# Screening crystals that contain titanium by density of states near the Fermi level

Candidates from a set of 15 crystals that contain titanium are calculated one at a time with BLYP in Quantum ESPRESSO 7.5, until one shows a density of states near the Fermi level of 0.56 states/eV per atom within 0.04 states/eV per atom. All crystal structures are relaxed beforehand with r2SCAN.

The following table gives the mean atomic mass of each candidate, available before the search.

\begin{tabular}{lr}
\hline
candidate & mean atomic mass (u) \\
\hline
TiPd (CsCl type) & 77.14 \\
TiAl3 (Cu3Au type) & 32.20 \\
Ti2NbN3 (Immm) & 38.44 \\
TiCo3Ru3Mo (P4mm) & 77.98 \\
TiB2 (P6/mmm) & 23.16 \\
TiMo3N2 (Imm2) & 60.62 \\
ZrTiSi2Ge2 (C2) & 56.75 \\
TiPtSi2 (Pmmm) & 74.78 \\
Ti2Ta2Cu5Ag (P4mm) & 88.32 \\
TiNi3Ru3Mo (P4mm) & 77.89 \\
TiO (P-62m) & 31.93 \\
TiIr3Ru3Mo (P4mm) & 127.96 \\
Ti2N (rutile) & 36.58 \\
TiW3N2 (Imm2) & 104.57 \\
Ti2Cu5AgW2 (P4mm) & 88.90 \\
\hline
\end{tabular}

Among crystals that contain titanium, a higher mean atomic mass mostly goes with a higher density of states near the Fermi level in earlier results. We use this trend to choose the next candidate. Starting with TiCo3Ru3Mo, we find a density of states near the Fermi level of 1.15 states/eV per atom. Being above the target, this points to a crystal with a lower mean atomic mass, and TiAl3, at 32.20 u, yields 0.58 states/eV per atom. This crystal is the one sought, and the search ends.